The transverse speed of sound is to be 2.4 km/s, within 0.1 km/s, for one of 14 crystals of four elements. Candidates are calculated singly with PET-OMAD-S, using UPET 0.3.1.

From earlier calculations, the volumes per atom of the candidates are as follows.

| candidate | structure | volume per atom (Å³) |
|---|---|---|
| TiPtSiGe | Pm | 15.7 |
| YSc3AlN5 | Cm | 11.3 |
| TiGeSnC | P3m1 | 18.2 |
| Cs2NaYF6 | Fm-3m | 18.3 |
| HfTiVN3 | P3m1 | 9.7 |
| Ti3Al6CuPt2 | Imm2 | 14.8 |
| La3Ge2N3O4 | I-4m2 | 12.6 |
| Mg2ZnCuS4 | P4mm | 16.1 |
| MgPb4Se2S3 | Cm | 25.2 |
| LiZr4CuSb6 | I-42m | 21.7 |
| MgZnCd2S4 | P3m1 | 22.8 |
| Cs2NaInF6 | Fm-3m | 17.5 |
| MgCd2Hg3S6 | Cm | 24.6 |
| Cd2HgTeS2 | P3m1 | 27.8 |

For crystals of four elements, earlier results show the transverse speed of sound is mostly lower where the volume per atom is larger. That points the way. The calculation for MgZnCd2S4, taken first, gives 2.2 km/s. The value is too low. Moving to a smaller volume per atom, LiZr4CuSb6 (21.7 Å³) gives 2.4 km/s. We have found the crystal matching 2.4 km/s, after two runs.